### Finding the biaxial strain in the (001) plane that gives NbP (I4_1md) the wanted volume per atom

We want to find the biaxial strain in the (001) plane at which NbP (I4_1md) has a volume per atom of 15.700 Å³, within 0.020 Å³. The runs are done with PET-OMAD-S in UPET. Keep in mind that calculations are available only at -0.8, 0, +0.8 and +1.6 %, so the answer has to be one of these settings.

A first run at -0.8 % gives 15.454 Å³. So far the result is too low. Recall that stretching a crystal usually gives it more volume. Following that, we try 0 % next and obtain 15.572 Å³. Fitting a straight line to the last two results suggests +0.87 %. Rounding to the nearest available setting, we run +0.8 % and get 15.698 Å³. That is within the tolerance, which ends the search after three runs.